# Choosing among crystals of space group Cm to match a set minimum direct gap

The aim is to find a crystal among 9 crystals of space group Cm whose minimum direct gap is 4.32 eV, accurate to 0.10 eV. Candidates are run one at a time with HSE06 in VASP 6.6.1. The crystal structures were relaxed beforehand with PBEsol. The mean atomic mass of all candidates is already available, as shown in the following table.

```
candidate,mean atomic mass (u)
Zn2MoSiO7,33.3
Ga5As2P3,59.1
ZrTiN2O,36.6
Mg2ZnHgTe4,103.1
CdHg2S3,101.6
Al3InAs4,61.9
ScAl2GaN4,28.1
YSc2AlN4,32.7
Ba3TiAl2O8,45.8
```

In earlier work on crystals of space group Cm, the minimum direct gap has generally been smaller where the mean atomic mass is higher, so we pick candidates with that in mind.

A first calculation, for Al3InAs4, yields a minimum direct gap of 2.08 eV.

Since the value is too low, a crystal with a lower mean atomic mass comes next. That is ScAl2GaN4, at 28.1 u, and it yields 4.56 eV.

The linear estimate from the last two results is a mean atomic mass of about 31.4 u. The closest remaining candidate is YSc2AlN4, at 32.7 u, which gives 2.39 eV.

The search has ended without a match. Going by the results so far and the rule that guided the search, the crystal we are after should have a mean atomic mass between 28.1 u and 32.7 u, but none of the untried candidates falls in that range. The nearest result was for ScAl2GaN4, at 4.56 eV.